**Finding the share of Mn replaced by W that gives MnB2 (R-3m) the wanted lattice parameter a**

To find at which share of Mn replaced by W the lattice parameter a of MnB2 (R-3m) comes to 5.20 Å, within 0.01 Å, we ran calculations with PBEsol in GPAW. Runs are possible at 0, 50, 75 and 100 % and at no other setting.

At 0 %, the first calculation gives 5.07 Å. The starting setting sat at the edge of what is available, and the value it produced is too low. That leaves only settings on one side. Running 75 % next gives 5.14 Å. The direction was right, but the step was not large enough. A run further on, at 100 %, gives 5.20 Å. This is within the tolerance, so the search ends here after three runs.